Which of 12 crystals of three elements has a band gap on the k-point mesh of 0.88 eV, within 0.06 eV? The band gap on the k-point mesh is calculated with PBE+U in VASP, one candidate at a time. Gaps under 0.1 eV are given as zero. Known mean atomic masses of the candidates:

| candidate | structure | mean atomic mass (u) |
|---|---|---|
| Eu6Pd6P17 | I-43m | 71.62 |
| Sr4Cr2O7 | Cmce | 43.57 |
| V2SbO5 | I4_1/amd | 37.95 |
| Mn2TlO4 | Pnma | 54.04 |
| CoAg2F4 | Pbam | 50.10 |
| Mn7ZnO12 | R-3 | 32.10 |
| SrNi4O7 | C2/c | 36.20 |
| Ca2V3O8 | C2/m | 27.77 |
| NaMnF5 | C2/c | 24.70 |
| Gd2Fe5Si8 | P-3m1 | 54.56 |
| Ba3Mn2O7 | I4/mmm | 52.82 |
| Ca6Cr5O15 | P1 | 28.48 |

Within crystals of three elements, earlier results indicate that the band gap on the k-point mesh is mostly smaller where the mean atomic mass is higher. This guides which candidate comes next. The first run, on SrNi4O7, yields 1.41 eV. Too high, so the search moves to a higher mean atomic mass and takes CoAg2F4 (50.10 u), which yields 0.89 eV. That matches the target of 0.88 eV, so this is the crystal sought. The search ends after two runs.